A minimum direct gap to order: choosing from crystals that contain sulfur

I had 12 crystals that contain sulfur and wanted one with a minimum direct gap of 0.72 eV, give or take 0.09 eV. Using PBE in Elk 10.4.9, I calculated the minimum direct gap for one candidate after another. The atomic positions and cells had been relaxed with PBEsol before I ran these calculations. Here is the mean atomic mass of each candidate, known in advance:

```json
[
  {"candidate": "Rb2Pt3S4", "structure": "Fmmm", "mean atomic mass (u)": 98.3},
  {"candidate": "ZnS", "structure": "zinc blende", "mean atomic mass (u)": 48.7},
  {"candidate": "Cs4SnS4", "structure": "P-43m", "mean atomic mass (u)": 86.5},
  {"candidate": "MgS", "structure": "zinc blende", "mean atomic mass (u)": 28.2},
  {"candidate": "MgCdS2", "structure": "P3m1", "mean atomic mass (u)": 50.2},
  {"candidate": "Zn2TeS", "structure": "R3m", "mean atomic mass (u)": 72.6},
  {"candidate": "K3SbS4", "structure": "I-43m", "mean atomic mass (u)": 45.9},
  {"candidate": "MgSc2S4", "structure": "spinel", "mean atomic mass (u)": 34.6},
  {"candidate": "MgZnCdS3", "structure": "P3m1", "mean atomic mass (u)": 49.7},
  {"candidate": "Na3PS4", "structure": "I-43m", "mean atomic mass (u)": 28.5},
  {"candidate": "Pb3Se2S", "structure": "P-3m1", "mean atomic mass (u)": 135.3},
  {"candidate": "Pb4Se3S", "structure": "P4/mmm", "mean atomic mass (u)": 137.2}
]
```

Among crystals that contain sulfur, earlier results suggest that a higher mean atomic mass mostly goes with a smaller minimum direct gap. That gave me a way to choose. The search opens with K3SbS4, whose minimum direct gap turns out to be 2.27 eV. Since the value is too high, I chose Rb2Pt3S4, with a mean atomic mass of 98.3 u, which is higher. The result is 1.49 eV. That is too high, so next comes a crystal with a higher mean atomic mass: Pb3Se2S, with 135.3 u. It gives 0.26 eV. After three runs, the search ends without a match. Going by the results so far and the rule I used to steer the search, the crystal I was after should have a mean atomic mass between 98.3 u and 135.3 u. Yet none of the candidates I had not tried falls in that range. The closest I came was Pb3Se2S, at 0.26 eV.